The target is a lattice parameter c of 11.888 Å for BaLa3Sb3S (P-6m2), with a tolerance of 0.020 Å. The setting varied is pressure. Each run is a PBE calculation in VASP. The choice of setting is limited to 0, 1.5, 3 and 6 GPa.

The search starts at 0 GPa. The result there is 12.175 Å. A value that is too high calls for a change of setting. It is known that pressure usually shortens the lattice parameters. This points to 3 GPa. With 3 GPa, the value is 11.897 Å. The result meets the target within the tolerance. No further runs are needed.